### A search among crystals that contain caesium for a given maximum zone-centre phonon frequency without LO shift: progress report

This search covers 15 crystals that contain caesium. The aim is a maximum zone-centre phonon frequency without LO shift of 383.94 cm⁻¹, with a tolerance of 20.00 cm⁻¹, and the maximum zone-centre phonon frequency without LO shift is computed with PET-MAD-S 1.6+D3(BJ) in UPET for one candidate at a time. Below are the values of mean nearest-neighbour distance for all candidates, as obtained in earlier calculations.

| candidate | structure | mean nearest-neighbour distance (Å) |
|---|---|---|
| CsK2P | Heusler | 3.4780 |
| Cs2CdCl2F2 | P4/mmm | 2.6286 |
| Cs2HgTe2 | Pbam | 3.1086 |
| Cs2SnI6 | Fm-3m | 3.1444 |
| CsRbTiF6 | P3m1 | 2.1312 |
| CsNa2CuSe2 | P4mm | 2.6854 |
| CsYF4 | R-3m | 2.3443 |
| Cs2Pb2Br3Cl3 | Pmm2 | 3.0587 |
| CsScTl2F6 | I4/m | 2.2475 |
| CsCdF3 | cubic perovskite | 2.4127 |
| Cs2SnF6 | Fm-3m | 2.2536 |
| CsLaNF | R3m | 2.6447 |
| CsNa2ScF6 | I4/m | 2.1896 |
| Cs2PdBr6 | Fm-3m | 2.7719 |
| CsCl | rock salt | 3.4685 |

We let earlier results guide the search. For crystals that contain caesium, those with a larger mean nearest-neighbour distance have mostly shown a lower maximum zone-centre phonon frequency without LO shift.

A first run for Cs2HgTe2 yields 211.64 cm⁻¹. This falls short of the target. A candidate with a smaller mean nearest-neighbour distance is needed, and Cs2CdCl2F2, with a mean nearest-neighbour distance of 2.6286 Å, gives 252.04 cm⁻¹. The result is below the target, which points to a crystal with a smaller mean nearest-neighbour distance. Next is Cs2SnF6 (2.2536 Å), giving 551.98 cm⁻¹. From a linear estimate through the last two points, the target corresponds to a mean nearest-neighbour distance near 2.4637 Å. The closest candidate left is CsCdF3, at 2.4127 Å, which yields 390.08 cm⁻¹. With this value inside the tolerance, the search is complete and this crystal is the answer.